# Finding a suitable volume per atom among crystals that contain nitrogen

Which of 10 crystals that contain nitrogen has a volume per atom of 26.09 Å³, within 0.70 Å³? The volume per atom was calculated for one candidate at a time with PBE in VASP. For every candidate, the mean atomic mass is known beforehand and given below.

```json
[
  {"candidate": "Ca3ZrN3", "structure": "P-6m2", "mean atomic mass (u)": 36.2},
  {"candidate": "Zn2SnN2", "structure": "R3m", "mean atomic mass (u)": 55.5},
  {"candidate": "Ge6N", "structure": "F-43m", "mean atomic mass (u)": 64.3},
  {"candidate": "SrWN2", "structure": "P-3m1", "mean atomic mass (u)": 74.9},
  {"candidate": "SiN", "structure": "WC type", "mean atomic mass (u)": 21.0},
  {"candidate": "AlN", "structure": "I4/mmm", "mean atomic mass (u)": 20.5},
  {"candidate": "Ga2AsN", "structure": "R3m", "mean atomic mass (u)": 57.1},
  {"candidate": "AlN", "structure": "P6_3mc", "mean atomic mass (u)": 20.5},
  {"candidate": "La3N2", "structure": "Cmmm", "mean atomic mass (u)": 88.9},
  {"candidate": "C3N4", "structure": "P-6m2", "mean atomic mass (u)": 13.2}
]
```

Within crystals that contain nitrogen, the mean atomic mass and the volume per atom have mostly risen together in earlier results, those with a higher mean atomic mass having a larger volume per atom. The next candidate is chosen accordingly.

The value obtained for Zn2SnN2, the starting candidate, is 13.65 Å³. The next candidate is La3N2, selected for its higher mean atomic mass of 88.9 u, since the previous value was too low. Its result is 26.02 Å³. Since the value is within the tolerance, this crystal is identified as the one sought, and no further candidates need to be examined.